Calculations with PBE+D3(BJ) in GPAW 26.7.0 are used to find a biaxial strain in the (0001) plane for Ga3InTeSe3 (P3m1). At that setting, the strain normal to the plane should equal −0.6 % within 0.1 %. Runs are possible at -1.5, -0.75, +0.75 and +1.5 %, and at no other setting.

At +1.5 %, the starting point, the value is −0.9 %. So far the result is too low. It is known that a crystal that is stretched in a plane usually gets thinner across it. The search therefore moves to +0.75 %. The value there is −0.4 %. The settings +0.75 % and +1.5 % are neighbours, and the target of −0.6 % lies between their results. Neither result is within the tolerance. The closest is +0.75 %, with −0.4 %. A straight line between the two results reaches the target at about +1.05 %.